**Finding the pressure that sets the density of NaCNO (R3m)**

Worked exercise: using PBEsol in VASP, determine the pressure for which the density of NaCNO (R3m) equals 2.140 g/cm³ to within 0.030 g/cm³. The settings at which a run can be made are 0, 4, 8 and 12 GPa, and none besides.

The first run, at 0 GPa, gives 1.902 g/cm³. As the current value is too low and pressure raises the density, the search moves to 8 GPa. This gives 2.326 g/cm³. A linear estimate from the last two runs puts the target at roughly 4.5 GPa. The nearest setting we can use is 4 GPa, and there the result is 2.150 g/cm³. This meets the target of 2.140 g/cm³ within the tolerance, and the search ends after three runs.